# Selecting from crystals of three elements by band gap

Goal: a band gap of 6.911 eV (tolerance 0.200 eV) among 13 crystals of three elements. Method: HSEsol in VASP 6.6.1, one candidate per run. The crystal structures were relaxed beforehand with PBEsol. The candidates and their known mean atomic mass are as follows.

| candidate | structure | mean atomic mass (u) |
|---|---|---|
| RuBiO3 | R3c | 71.6 |
| In6MoO12 | R-3 | 51.4 |
| HfTi3O8 | Pm | 37.5 |
| TiSnO3 | cubic perovskite | 42.9 |
| Ga3InP4 | P-43m | 56.0 |
| KGaSe2 | I-42d | 66.7 |
| LaYO3 | P-3m1 | 55.2 |
| TiSiO4 | Cmmm | 23.3 |
| MgCO3 | R-3c | 16.9 |
| CeHf3O8 | Pm-3m | 67.0 |
| AlInO3 | R-3 | 38.0 |
| YScN2 | P3m1 | 40.5 |
| Li3AsO4 | Pmn2_1 | 20.0 |

I guide the choice by a trend seen in earlier results for crystals of three elements: those with a higher mean atomic mass mostly have a smaller band gap.

Starting candidate: Ga3InP4, result 2.018 eV. To bring the value up, I picked MgCO3, with a lower mean atomic mass (16.9 u), and got 7.020 eV. That matches the target of 6.911 eV within the tolerance, so this is the crystal I was after.